One by one, 10 crystals of space group Pm are calculated with PBEsol in VASP 6.6.1, with the goal of finding a minimum direct gap of 0.620 eV within 0.100 eV. As a starting point, the following table gives the volume per atom of each candidate, taken from earlier calculations.

| candidate | volume per atom (Å³) |
|---|---|
| TaVO5 | 12.33 |
| Al7InN8 | 11.01 |
| NaAgH2S2 | 17.16 |
| Mg3Zn5Se4S4 | 22.04 |
| Ta2NbSbO10 | 16.52 |
| Ge4Te3Se | 25.38 |
| La8Te3Se3N4 | 26.01 |
| Ga2InBN4 | 10.82 |
| ZrHfPb2O6 | 14.27 |
| BiSbTe2S | 30.54 |

Earlier results for crystals of space group Pm show that those with a larger volume per atom mostly have a smaller minimum direct gap. This trend guides the choice among the candidates.

The first candidate is Ga2InBN4, and its minimum direct gap comes out as 1.289 eV.

This is too high, so a crystal with a larger volume per atom is chosen next: Ta2NbSbO10, with a volume per atom of 16.52 Å³. It gives 2.223 eV.

For Ta2NbSbO10, the value moved the wrong way despite its volume per atom, which shows that other factors play a part. The search goes on. As the value is too high, the next candidate should have a larger volume per atom. For BiSbTe2S, with 30.54 Å³, the calculation gives 0.262 eV.

Fitting a straight line to the last two results places the target at a volume per atom of about 27.98 Å³. Among those left, La8Te3Se3N4 with 26.01 Å³ comes closest, and the calculation returns 0.665 eV.

That crystal meets the target within the tolerance, so the search concludes here, having taken four runs.